# Which of the films that contain indium reaches a given electron affinity

To find a crystal with an electron affinity of 3.76 eV, within 0.04 eV, candidates from a set of 10 films that contain indium are calculated one by one. The calculations use HSE06 in VASP. Structural relaxation was done beforehand with r2SCAN, and the values here were calculated on those structures.

Listed below is the band gap for each candidate, known from calculations carried out earlier.

```
candidate         crystal structure   film  band gap (eV)
In3SbAs2(100)                 I-4m2  4.4 Å            1.8
Ga3In2As5(010)                   Cm  4.1 Å            2.3
In4CdP4Se(11-20)                R3m  4.2 Å            2.5
AlGa3InP5(11-20)                R3m  5.9 Å            1.2
In2AsP(001)                   P2_13  3.7 Å            2.5
AlInP2(100)                  Pmn2_1  4.0 Å            2.9
GaIn3Sb2As2(010)                 Cm  6.6 Å            0.8
In5Sb2As3(100)                I-4m2  8.9 Å            1.2
InBiTe2(11-20)                 R-3m  9.0 Å            0.6
ScInO3(11-20)                  P3m1  8.4 Å            3.5
```

Among films that contain indium, earlier results suggest that the electron affinity mostly falls as the band gap rises. The search uses this to choose the next candidate.

First, In4CdP4Se(11-20) is calculated. Its electron affinity is 3.35 eV.

That is below the target. The next candidate therefore has a smaller band gap: In3SbAs2(100), at 1.8 eV, which gives 3.46 eV.

Too low, so the next choice is In5Sb2As3(100), whose band gap is smaller (1.2 eV). The result is 3.77 eV.

With this result the search is complete. It took three runs in total.